# Finding the share of Ga replaced by Al that gives YGa2InO6 (R3) a target volume per atom

At which share of Ga replaced by Al does the volume per atom of YGa2InO6 (R3) come to 11.05 Å³, within 0.04 Å³? To answer this, SevenNet-l3i5+D3(BJ) calculations are run in SevenNet at several settings. Calculations are possible at 0, 25, 50, 75 and 100 %. Settings in between these values are not covered.

At 50 %, the first calculation gives 11.35 Å³. The result lies above the target. With only one run, the direction is not yet known, so the next run is placed at 0 %. It gives 11.82 Å³. A linear estimate from the last two results places the target near 82 %. The next run is therefore at 75 %, the closest setting available, and it gives 11.19 Å³. A straight line through the last two runs reaches the target at about 92 %. The nearest available setting is 100 %, which gives 11.04 Å³. That is close enough to the target of 11.05 Å³, and the search stops after four runs.

Here is the complete set of runs from this workflow, arranged by the order of execution.

```
share replaced (%),volume per atom (Å³)
50,11.35
0,11.82
75,11.19
100,11.04
```